This record addresses the following question: at which thickness of a film with (0001) faces does the band gap of Al2O3 (R-3c) reach 6.455 eV, within 0.009 eV? The answer is determined by calculations with HSE06@PBE in GPAW. The geometries used here were obtained from an earlier relaxation with PBE. The search is restricted to the computed settings, namely 4.4, 8.7, 13.1 and 17.5 Å.

At 17.5 Å, the initial calculation yields 6.471 eV. A value that is too high at the outermost setting leaves only one direction open. This was the outcome of the first run, and the search continued with 8.7 Å, which gave 6.353 eV. The results at 8.7 Å and 17.5 Å bracket the target. A run at the intermediate setting 13.1 Å gives 6.449 eV. This value lies within the tolerance of the target, and the search stops after three runs.